**Finding the pressure that gives TiS2 (I-42d) the wanted minimum direct gap**

Goal: the pressure that brings the minimum direct gap of TiS2 (I-42d) to 1.692 eV, within 0.007 eV. Each run is a calculation with PBEsol in VASP. The setup allows runs at 0, 0.5, 1 and 1.5 GPa, with no settings in between or beyond these.

The run at 0 GPa comes out at 1.726 eV. The value from the first run, taken at an end of the range, was too high. The settings left to try all lie on the same side of it. Of these, 1 GPa is next, with a result of 1.636 eV. The straight line through the two latest points crosses the target at roughly 0.38 GPa. At 0.5 GPa, the nearest setting, the value is 1.688 eV. That is close enough to the target of 1.692 eV, and the search stops after three runs.